The aim of this part was to find the share of Si replaced by Sn at which the density of MgSiN2 (P3m1) reached 3.1 g/cm³, within 0.1 g/cm³. To answer this, calculations were run with r2SCAN in the unnamed plane-wave code. For this question, the available settings were 0, 25, 50, 75 and 100 %, and each run used one of these values.

The search began at 100 %, with a result of 5.1 g/cm³. With the first result too high at the outermost setting, only one direction was left to search. I then ran 75 %, and it gave 4.7 g/cm³.

Since the last step moved toward the target without reaching it, the next run was made further on, at 50 %, and gave 4.2 g/cm³. Moving in the same direction, the next run was made at 0 %, further on than before. It gave 3.1 g/cm³. This met the target of 3.1 g/cm³ within the tolerance, so the search was complete.